**Searching among films that contain titanium for a target density of states near the Fermi level**

Which of 10 films that contain titanium has a density of states near the Fermi level of 0.726 states/eV per atom, within 0.030 states/eV per atom? To answer this, candidates are calculated one after another with PBEsol in VASP 6.6.1. Values of mean nearest-neighbour distance from earlier calculations are collected for all candidates in the following table.

```
candidate       crystal structure                    film  mean nearest-neighbour distance (Å)
Ti2S2O(11-20)               P-6m2                  10.0 Å                                 2.16
HfTiNi2(001)                    –  8 Å, Ti at the surface                                 2.45
TiNbC2(10-10)                R-3m                   5.4 Å                                 2.01
HfTi2(100)                      –  7 Å, Ti at the surface                                 2.78
Ti2NbCN2(001)                Immm                  18.3 Å                                 2.10
HfTiSi2(010)               Pmn2_1                   6.6 Å                                 2.46
Zr2HfTiN2(010)               Amm2                   3.8 Å                                 2.13
ZrTiCN(110)                P4/mmm                   4.5 Å                                 2.11
TiNiSi4(101)               P4/mmm                  12.6 Å                                 2.36
TiTaO4(010)                  Cmmm                  10.1 Å                                 1.95
```

Among films that contain titanium, a larger mean nearest-neighbour distance has mostly come with a higher density of states near the Fermi level in earlier results. The search used this to decide which candidate to try.

The first calculation, for TiNiSi4(101), gives 0.499 states/eV per atom. Since the value is too low, the next candidate is HfTiSi2(010), with a larger mean nearest-neighbour distance of 2.46 Å. Its result is 0.517 states/eV per atom. Too low, so a crystal with a larger mean nearest-neighbour distance is tried: HfTi2(100), at 2.78 Å, which gives 1.785 states/eV per atom. We stopped after three runs because no untried candidate has a mean nearest-neighbour distance between 2.46 Å and 2.78 Å. According to the results and the search rule, this is the range where the wanted crystal should lie. Among the computed crystals, HfTiSi2(010) was closest, at 0.517 states/eV per atom.